Which strain along [100] under uniaxial stress gives VTe (Cmcm) the mean nearest-neighbour distance we want?

The task is to find the strain along [100] under uniaxial stress at which VTe (Cmcm) has a mean nearest-neighbour distance of 2.758 Å, within 0.001 Å. I use PBEsol in GPAW 26.7.0 for the calculations. You can choose among -1.2, 0, +1.2 and +2.4 %, since these are the settings at which runs can be done.

I start at 0 % and get 2.756 Å. Since the result is too low and one run shows no direction, I add a run at +1.2 %. It gives 2.744 Å. Wrong direction. I therefore try -1.2 % on the opposite side, which gives 2.762 Å. The search ends without a match. The target of 2.758 Å lies between the results for -1.2 % and 0 %, which are neighbours, yet both miss the tolerance. I report 0 % as the closest, with 2.756 Å. Interpolating linearly between the two gives about -0.4 %.